Finding the biaxial strain in the (001) plane that gives AlGa2InO6 (Cm) a chosen minimum direct gap

Using PBE in SIESTA, I searched for the biaxial strain in the (001) plane at which AlGa2InO6 (Cm) has a minimum direct gap of 1.797 eV, with a tolerance of 0.020 eV. For this part of the report, the only settings that could be modelled were -1.6, -0.8, 0, +0.8 and +1.6 %.

At +0.8 %, the first calculation gives 1.909 eV. This is too high. One result is not enough to tell which way to move, so a second run was done at 0 %, and it gives 2.027 eV.

A linear estimate based on the last two runs gives about +1.56 %. The nearest available setting is +1.6 %, and there the result is 1.789 eV. This lies close enough to the target of 1.797 eV, and the search was therefore stopped after three runs.